Searching crystals of two elements for one with the wanted elastic constant C44

To find which of 9 crystals of two elements has an elastic constant C44 within 0.70 GPa of 41.16 GPa, I calculated the candidates in turn with SCAN, using GPAW 26.7.0.

From earlier calculations, the mean nearest-neighbour distance of each candidate is already known:

| candidate | mean nearest-neighbour distance (Å) |
|---|---|
| ZnSe (zinc blende) | 2.44 |
| LiH (rock salt) | 2.01 |
| AlP (wurtzite) | 2.37 |
| GaAs (wurtzite) | 2.45 |
| ZnTe (zinc blende) | 2.63 |
| GeTe (rock salt) | 2.96 |
| GaP (wurtzite) | 2.37 |
| InP (wurtzite) | 2.55 |
| SnS (rock salt) | 2.90 |

Earlier results for crystals of two elements show that those with a larger mean nearest-neighbour distance mostly have a lower elastic constant C44, so I used that to guide my choice.

I started with GeTe, whose elastic constant C44 came out at 29.02 GPa. Too low. Next I took InP, whose mean nearest-neighbour distance is smaller (2.55 Å), and got 29.08 GPa. As the last result was too low, the search moved to a smaller mean nearest-neighbour distance and took LiH (2.01 Å), giving 50.15 GPa. That was too high. I tried AlP next, with a mean nearest-neighbour distance of 2.37 Å, which is larger, and found 40.97 GPa. That makes this the crystal I was after, matching 41.16 GPa closely enough.